**Si3Sn (P3m1): adjusting the strain along [11-20] under uniaxial stress to set the volume per atom**

The task is to find the strain along [11-20] under uniaxial stress that gives Si3Sn (P3m1) a volume per atom of 24.210 Å³ within 0.020 Å³. Each run is a GFN1-xTB calculation in tblite 0.8.0. Calculations can only be done at -1.6, -0.8, 0, +0.8 and +1.6 %.

The first run is at 0 % and gives 24.125 Å³. So far the value is too low. The next setting follows from the fact that stretching a crystal usually gives it more volume, which points to +0.8 %. Its result is 24.209 Å³. The value is acceptably close to 24.210 Å³, so no further runs are needed.